For C (diamond), the strain along [001] under uniaxial stress is sought at which the mean nearest-neighbour distance comes to 1.5398 Å (within 0.0005 Å). Calculations with AIREBO in LAMMPS were used for this. The available settings are limited to -3, -2, -1 and 0 %.

At -2 %, a value of 1.5325 Å is obtained. The value so far is too low. Since stretching a crystal usually moves its atoms apart, the next run uses 0 %, which gives 1.5401 Å.

The result is close enough to the target of 1.5398 Å, and two runs were needed in total. If the runs are interpolated, exactly 1.5398 Å corresponds to about -0.08 %.